## Tuning the work function of TaN (WC type) through the thickness of a film with (11-20) faces

We look for the thickness of a film with (11-20) faces that gives TaN (WC type) a work function of 4.477 eV, within 0.005 eV, using WC calculations in GPAW 26.7.0. The structures themselves come from an earlier relaxation with r2SCAN. The available runs cover 4.4, 7.3, 10.2 and 13.2 Å and nothing in between.

We start at 4.4 Å and obtain 4.207 eV. The search began at one boundary of the settings, where the value proved too low. Moving to the only side left, it tries 10.2 Å and finds 4.475 eV. At 10.2 Å, with 4.475 eV, the target of 4.477 eV is met. The search took two runs.